Using r2SCAN in VASP, the effective electron mass is calculated candidate by candidate until one of the 12 crystals that contain aluminium comes within 0.03 mₑ of 0.40 mₑ. The table below lists the minimum direct gap of each candidate, taken from earlier calculations.

```
candidate,structure,minimum direct gap (eV)
ScAl2Ga2InN6,Cm,2.6
LaLuScAlO6,R3,4.4
LaYAl2O6,P2_1/c,4.0
ZnAlNO,Pmc2_1,2.9
AlIn2Sb3,I-4m2,0.6
ScAlIn2N4,I-4m2,1.7
AlIn2Sb2P,I-4m2,0.6
SrTiAl2O6,R32,2.2
Al2InBN4,Cm,2.5
Al2CuAgTe4,P1,0.4
La2ScAlO6,Fm-3m,3.7
TaAlSn2O6,Fm-3m,2.2
```

Within crystals that contain aluminium, earlier results point to a larger effective electron mass for those with a larger minimum direct gap, in most cases. This serves as a guide in the search.

A first calculation for La2ScAlO6 yields an effective electron mass of 0.61 mₑ.

Since the value is above the target, a candidate with a smaller minimum direct gap is chosen: ScAl2Ga2InN6, at 2.6 eV. Its result is 0.25 mₑ.

The last two results, joined by a straight line, point to a minimum direct gap near 3.1 eV. Next is ZnAlNO, whose minimum direct gap of 2.9 eV is the closest remaining. The result is 0.27 mₑ.

After three runs, the search ends without a match. Judging from the computed results and the search rule, the minimum direct gap of the wanted crystal is expected to lie between 2.9 eV and 3.7 eV. No remaining candidate has a minimum direct gap in that interval. The closest result was that of ZnAlNO, with 0.27 mₑ.